Which of 12 crystals of space group R-3m that contain gold has a Fermi velocity of 13.5 ×10⁵ m/s, within 0.4 ×10⁵ m/s? The Fermi velocity is calculated with PBEsol in GPAW 26.7.0 for one candidate at a time. For all candidates, the mean atomic mass is already available, as listed below.

```json
[
  {"candidate": "NiAu", "mean atomic mass (u)": 127.83},
  {"candidate": "LiAu", "mean atomic mass (u)": 101.95},
  {"candidate": "MgAu", "mean atomic mass (u)": 110.64},
  {"candidate": "CuAuTe2", "mean atomic mass (u)": 128.93},
  {"candidate": "InAuO2", "mean atomic mass (u)": 85.95},
  {"candidate": "ZnAu", "mean atomic mass (u)": 131.18},
  {"candidate": "AgAu", "mean atomic mass (u)": 152.42},
  {"candidate": "BeAu", "mean atomic mass (u)": 102.99},
  {"candidate": "CuAuO2", "mean atomic mass (u)": 73.13},
  {"candidate": "AuSn", "mean atomic mass (u)": 157.84},
  {"candidate": "CdAu", "mean atomic mass (u)": 154.69},
  {"candidate": "FeAu", "mean atomic mass (u)": 126.41}
]
```

Earlier results for crystals of space group R-3m that contain gold show that those with a higher mean atomic mass mostly have a higher Fermi velocity. This guides the choice of candidates.

Starting with CuAuTe2, the Fermi velocity is found to be 8.6 ×10⁵ m/s.

Because the result is too low, AuSn is calculated next. Its mean atomic mass of 157.84 u is higher, and it yields 13.6 ×10⁵ m/s.

With this result the search for a crystal matching 13.5 ×10⁵ m/s is complete.